The question here is which biaxial strain in the (0001) plane brings the birefringence of LaGaO3 (R-3c) to -0.0653, within 0.0020. I ran PBEsol in the unnamed plane-wave code to find it. The available runs cover 0, +1.2, +2.4 and +3.6 % and nothing in between.

Starting at 0 %, I obtain -0.0611.

My first run used a setting at one end of the available range, and the value came out too high. That left only the settings on one side. I ran +1.2 % next, and it gave -0.0688.

Neither 0 % nor +1.2 % gives a result within the tolerance, although these neighbouring settings bracket the target of -0.0653. +1.2 % is the closer of the two, with -0.0688. If the value changes linearly between them, the target lies at about +0.7 %.